The question is which thickness of a film with (110) faces gives GaSb (zinc blende) a band gap of 0.464 eV, within a tolerance of 0.030 eV. Each step is a calculation with PBE, carried out in SIESTA. Runs are available at 4.4, 8.8, 13.2 and 17.6 Å and at no other settings.

The first run, at 17.6 Å, gives 0.390 eV. The search began at the edge of the range, where the result turned out too low. That narrowed the options to settings on one side only, and the following run, with 13.2 Å, gives 0.475 eV. With 0.475 eV at 13.2 Å, the target is met, and the search ends after two runs.